**Target minimum direct gap for SiC (zinc blende): search over the thickness of a hydrogen-capped film with (110) faces**

At which thickness of a hydrogen-capped film with (110) faces does the minimum direct gap of SiC (zinc blende) reach 2.3 eV, within 0.1 eV? We answer this with revPBE calculations in SIESTA. Before these calculations, all structures had been relaxed with PBE. Only the settings 4.6, 7.7, 10.8 and 13.9 Å can be used.

First run: 4.6 Å, giving 3.0 eV.
The search started at an end of the range. That result is too high. The remaining settings all lie on one side. We run 7.7 Å next and obtain 2.3 eV.
The target is met within the tolerance, and the search is complete.